We have 10 crystals that contain magnesium and want one with a band gap of 2.6 eV, give or take 0.1 eV. Each candidate gets its own AM05 calculation in VASP 6.6.1. The atomic positions and cell shapes are relaxed beforehand with PBEsol.

The search can draw on the mean atomic mass, known for all candidates and listed below.

```
candidate   structure  mean atomic mass (u)
Mg2ZnHgO4        P4mm                  47.3
Mg2CuAuSi2       F222                  60.9
MgCd2Te2Se       P3m1                  97.2
MgS            P6_3mc                  28.2
MgZnO2           R-3m                  30.4
Mg4TeSeS2        P3m1                  46.0
MgGePN           P3m1                  35.5
MgZnHgTe3          Cm                 112.2
MgCd2Se2S      Cmc2_1                  73.2
CaMgW2Se8         I-4                  88.7
```

Earlier data on crystals that contain magnesium suggest that the mean atomic mass and the band gap move apart: a higher mean atomic mass mostly comes with a smaller band gap. The choice of candidates follows this. First up is Mg2CuAuSi2, yielding 0.0 eV. Too low. We turn to MgS, whose mean atomic mass is lower at 28.2 u, and obtain 3.5 eV. The last two results, joined by a straight line, suggest a mean atomic mass of about 36.6 u. Among those left, MgGePN (35.5 u) fits best. Its result is 1.4 eV. On a straight line, the target sits at a mean atomic mass around 31.3 u. We pick MgZnO2, whose mean atomic mass of 30.4 u comes closest, and obtain 2.6 eV. That matches the target of 2.6 eV, and the search ends after four runs.